The search varies the biaxial strain in its plane until the minimum direct gap of WMoO6 (single layer) matches 2.41 eV within 0.02 eV, using LDA in SIESTA 5.4.2. Before these calculations, a relaxation with PBEsol fixed the crystal structures. Only the settings 0, +0.8, +1.6 and +2.4 % are available for this search.

Starting at 0 %, the calculation gives 2.34 eV. The first result, from a setting at the end of the range, lies below the target. The remaining settings all lie on one side, and the search picks +1.6 % from them. This run returns 2.56 eV. The last two runs, joined by a straight line, point to about +0.51 %. The search takes +0.8 %, the nearest available, and obtains 2.45 eV. The settings 0 % and +0.8 % are neighbours, and the target of 2.41 eV lies between their results, but neither result falls within the tolerance. The closest is +0.8 %, with 2.45 eV. A straight line between the two results reaches the target at about +0.51 %.